The lattice parameter c of RbC8 (Fddd) should come to 20.76 Å, within 0.20 Å. I search over the pressure, with SevenNet-0 in SevenNet. Only 0, 4, 8 and 16 GPa can be computed, so I stay with those.

The first run, at 0 GPa, gives 23.05 Å.

I need to correct a value that is too high. Given that pressure usually shortens the lattice parameters, the setting to try is 8 GPa. It yields 20.63 Å.

This result is within the tolerance, so no further runs are needed.